Target minimum optical phonon frequency for WMo (Cmmm): a search over strain along [001] under uniaxial stress

I search for the strain along [001] under uniaxial stress that brings the minimum optical phonon frequency of WMo (Cmmm) to 151 cm⁻¹ ± 1 cm⁻¹, calculating with EAM in LAMMPS 22 Jul 2025. The settings I can compute are limited to -1.6, -0.8, 0, +0.8 and +1.6 %.

At +1.6 %, the result is 143 cm⁻¹.

My first run used the setting at one end of the range, and its result came out too low. That leaves only settings on one side, so I ran 0 % next, which gives 150 cm⁻¹.

This meets the target within the tolerance, which ends the search after two runs.